This section searches 10 crystals of space group Pm-3m for a linear thermal expansion coefficient at 300 K of 17.3 ×10⁻⁶/K, within 1.0 ×10⁻⁶/K. Calculations are done individually with VASP 6.6.1, using PBEsol.

Values of shear modulus for each candidate, from earlier calculations, are listed below.

| candidate | shear modulus (GPa) |
|---|---|
| KNa3Cl4 | 13.2 |
| Rb3KCl4 | 8.7 |
| NiIr3Si8 | 47.4 |
| CaPb3F8 | 27.4 |
| La3YAs4 | 43.8 |
| Sc3TiN4 | 180.9 |
| Na4HF3 | 28.7 |
| CaPb3Se4 | 29.5 |
| Ba4Se3S | 23.6 |
| SrCa3Te4 | 24.1 |

For crystals of space group Pm-3m, earlier results indicate that a higher shear modulus mostly goes with a smaller linear thermal expansion coefficient at 300 K. The next candidate is chosen on this basis.

The search starts with NiIr3Si8, which gives 7.2 ×10⁻⁶/K. The result falls short of the target. The next candidate has a lower shear modulus: Rb3KCl4 (8.7 GPa), which gives 38.5 ×10⁻⁶/K. From a straight line through the two most recent results, the target lies at a shear modulus of about 34.9 GPa. The next run is therefore CaPb3Se4 (shear modulus 29.5 GPa), giving 17.4 ×10⁻⁶/K. The crystal therefore matches the target, and no further candidates are needed.